We look for the pressure at which Ti3NbSi2Ge2 (Pmmm) has a lattice parameter b of 4.49 Å. A deviation of up to 0.01 Å is accepted. Each run is an r2SCAN calculation with VASP. Runs are only possible at 0, 4, 8 and 16 GPa.

Run 1 is at 0 GPa and gives 4.56 Å.

The search stands at a value that is too high. It is known that pressure usually shortens the lattice parameters. Following that, the next setting is 8 GPa. It gives 4.41 Å.

A straight line through the last two points hits the target near 3.7 GPa. Running at 4 GPa, the closest setting, gives 4.49 Å.

The result falls within the tolerance. The search is done, with three runs in total.